The goal is to find the pressure that gives CdPbSeS (R3m) a lattice parameter c of 19.7451 Å, within 0.0200 Å. Calculations with revPBE+D3(BJ) in Quantum ESPRESSO are used for this. Runs are possible only at the following settings: 0, 1, 2 and 4 GPa.

I started at 0 GPa. This gives 19.9349 Å. So far the result is too high. Since pressure usually shortens the lattice parameters, the next setting should be 1 GPa. The run with 1 GPa gives 19.8319 Å.

A linear estimate from the last two runs puts the target near 1.8 GPa. The closest setting I can use is 2 GPa. The result there is 19.7340 Å. The result matches 19.7451 Å within the tolerance. So the search stops after three runs.